At which biaxial strain in its plane does the film height of YCI (single layer) come to 6.89 Å, within 0.01 Å? We answered this with PBE calculations in Quantum ESPRESSO 7.5. Only -1.2, 0, +1.2 and +2.4 % are available as settings for the runs.

Starting at 0 %, we obtain 6.95 Å. Since the result is too high, we tried −1.2 % to see the trend. It gives 7.02 Å. From a straight line through the last two results, the target lies at about +1.0 %. At +1.2 %, the closest setting, the value is 6.88 Å. This is within the tolerance, and the search ends.